**Which isotropic strain gives TlI (CsCl type) the shortest interatomic distance I want**

The question here is which isotropic strain gives TlI (CsCl type) a shortest interatomic distance of 3.536 Å, within 0.010 Å. I calculated it with r2SCAN in the unnamed code. I have -3.75, 0, +1.21 and +2.16 % to choose from when setting up runs, and nothing in between.

First run: +2.16 %, result 3.756 Å. The result so far is too high. Since stretching the lattice lengthens the bonds, I moved to +1.21 %, which gives 3.721 Å. A straight line through the last two runs reaches the target at about -3.81 %. The nearest setting available is -3.75 %, which gives 3.539 Å. This lies within the tolerance, which ends the search after three runs.